# Finding the pressure at which Ru (hcp) reaches a given maximum zone-centre phonon frequency without LO shift

This search looked for the pressure that brought the maximum zone-centre phonon frequency without LO shift of Ru (hcp) to 285.93 cm⁻¹, with a tolerance of 0.80 cm⁻¹, using LDA in GPAW. The workflow allowed runs at 0, 3, 6 and 9 GPa and at no other settings.

A first calculation was made at 0 GPa. The result was 269.51 cm⁻¹. The first run sat at one end of the range of settings and fell short of the target. With settings left on one side only, 3 GPa was chosen next. It gave 275.31 cm⁻¹. The last two runs, joined by a straight line, pointed to about 8.5 GPa. At 9 GPa, the closest available setting, the result was 286.20 cm⁻¹. With the result within the tolerance around the target of 285.93 cm⁻¹, the search was complete after three runs.